Using r2SCAN+D3(BJ) in the unnamed plane-wave code, we calculate the maximum gap near the Fermi level of 12 vanadium-doped crystals, one at a time, until we find one at 1.30 eV within 0.09 eV.

Earlier calculations provide the change in volume per atom of every candidate, as listed here.

| candidate | crystal structure | defect | change in volume (%) |
|---|---|---|---|
| SiSe2 | Ibam | V-doped, cell of 36 atoms | -0.2 |
| CaTiO3 | Pnma | V-doped, cell of 40 atoms | -0.4 |
| AsPO4 | Pnma | V-doped, cell of 48 atoms | 1.7 |
| W3MoS8 | P-6m2 | V-doped, cell of 48 atoms | -0.7 |
| W4Te3S5 | Cm | V-doped, cell of 24 atoms | -0.9 |
| MoS2 | P6_3/mmc | V-doped, cell of 24 atoms | -1.2 |
| WMoSeS3 | P3m1 | V-doped, cell of 24 atoms | -1.1 |
| HfSnS4 | P-3m1 | V-doped, cell of 24 atoms | -2.7 |
| Ge3N4 | P31c | V-doped, cell of 28 atoms | 0.8 |
| SiO2 | rutile | V-doped, cell of 48 atoms | 1.5 |
| NbGaO4 | P2/c | V-doped, cell of 48 atoms | -1.0 |
| W2Se3S | P3m1 | V-doped, cell of 24 atoms | -0.8 |

For vanadium-doped crystals, earlier results point to a simple trend: the change in volume per atom and the maximum gap near the Fermi level tend to rise together, so a larger change in volume per atom mostly means a larger maximum gap near the Fermi level. That trend guides our choice.

We begin with V-doped SiSe2, which gives 0.99 eV. Too low. The next candidate should have a larger change in volume per atom, so we pick V-doped Ge3N4, with 0.8 %, and get 1.35 eV. This crystal matches the target of 1.30 eV, so the search ends after two runs.